# Screening crystals of space group Pm by mean nearest-neighbour distance

Target: a mean nearest-neighbour distance of 2.2747 Å, within 0.0200 Å. Candidates: 11 crystals of space group Pm. I calculate them one by one with PBEsol, in VASP 6.6.1.

The mean atomic mass is known in advance for all candidates:

| candidate | mean atomic mass (u) |
|---|---|
| Ga2In2AsP3 | 67 |
| TaBiSe2O2 | 97 |
| MnFe3NiPt | 79 |
| In2Ag5Au2Pd | 127 |
| Mg2Cd2HgSe4S | 82 |
| Ti2TaNbO8 | 41 |
| HfTi2IrSi4 | 72 |
| YScAlInN4 | 41 |
| Ti3IrSi4 | 56 |
| Ni4Si3Ge | 49 |
| NiAg11Sn3Sb | 108 |

Previous results for crystals of space group Pm link mean atomic mass and mean nearest-neighbour distance. Those with a higher mean atomic mass mostly have a larger mean nearest-neighbour distance, and I choose on that basis. Starting with Ti3IrSi4: 2.4727 Å. Too high. Moving to a lower mean atomic mass, the next choice is YScAlInN4 (41 u), which yields 2.2271 Å. That is below the target. Next is Ni4Si3Ge, with a higher mean atomic mass of 49 u. Result: 2.2792 Å. This crystal meets the target. Done after three runs.